The question here is which of 12 crystals that contain selenium has a static permittivity of 10.9, within 0.2. The static permittivity is calculated with PBEsol in VASP 6.6.1, for one candidate at a time. Earlier calculations provide the minimum direct gap for every candidate, as collected below.

```
candidate          minimum direct gap (eV)
RbAu3Se2 (P-3m1)                      1.56
NbCu3Se4 (P-43m)                      1.79
Cs2CdSe2O6 (R-3m)                     3.86
MgCdSe2 (I-42d)                       1.49
KPH2SeO3 (Cm)                         3.93
Mg3ZnSe4 (P-43m)                      2.08
RbLiSe (P4/nmm)                       2.44
Cu2B2SeS3 (C2)                        1.47
KSeCN (Pbcm)                          3.65
BeSeO4 (I-4)                          4.45
Ca4Te3Se (Pm-3m)                      1.45
Mg4Te2SeS (P-42m)                     1.77
```

Earlier results for crystals that contain selenium show that those with a larger minimum direct gap mostly have a lower static permittivity. This guides the choice among the candidates.

The search starts with KSeCN, and the result is 6.7. This is too low, so a crystal with a smaller minimum direct gap comes next: RbAu3Se2, whose minimum direct gap is 1.56 eV. It gives 11.0. The search is complete with RbAu3Se2, whose value of 11.0 is close enough to 10.9.